**Screening crystals of three elements for a chosen density**

The question was which of 12 crystals of three elements came to a density of 4.862 g/cm³, within 0.300 g/cm³. Candidates were calculated one after the other with vdW-DF-cx in SIESTA.

Before the runs, the mean atomic mass of all candidates was available, as follows.

```
candidate,mean atomic mass (u)
Pb4Bi2O (I4/mmm),180
TiGe2O6 (C222),32
LaAgO3 (cubic perovskite),59
YScO3 (R32),36
ZnPbTe2 (R-3m),132
SnSeS (P2/m),77
YCBr (C2/m),60
TaW2Mo (P4/mmm),161
LiAsF6 (R-3),24
ScBO3 (R-3c),21
Zr3CN2 (C2/m),52
Mg2Cd3O5 (I-4m2),47
```

Earlier results for crystals of three elements showed that those with a higher mean atomic mass mostly had a higher density. This guided the choice of candidates. A first calculation on LiAsF6 gave a density of 3.377 g/cm³. Below target, so the search went to Mg2Cd3O5, whose mean atomic mass of 47 u is higher. Result: 5.295 g/cm³. The last two results, joined by a straight line, placed the target near a mean atomic mass of 42 u. The nearest candidate left, YScO3 at 36 u, was run next and gave 4.659 g/cm³. The value fell within the tolerance, so the search ended with this crystal.